The question here is at which strain along [001] under uniaxial stress the mean nearest-neighbour distance of V3Ni2 (I4/mmm) comes to 2.4960 Å, to within 0.0010 Å. Calculations with PBEsol in VASP 6.6.1 are used to find it. For this question, results are available only for -1, 0, +1 and +2 %.

Our starting point is 0 %. There the result is 2.4888 Å.

The result falls short of the target, and we do not yet know which way to go. So we try +1 %, where the value is 2.4818 Å.

If we draw a straight line through the last two results, it meets the target near -1.0 %. We therefore run at -1 %, the closest available setting, and obtain 2.4961 Å.

The result is within the tolerance of the target value, so no further runs are needed. In total the search took three runs.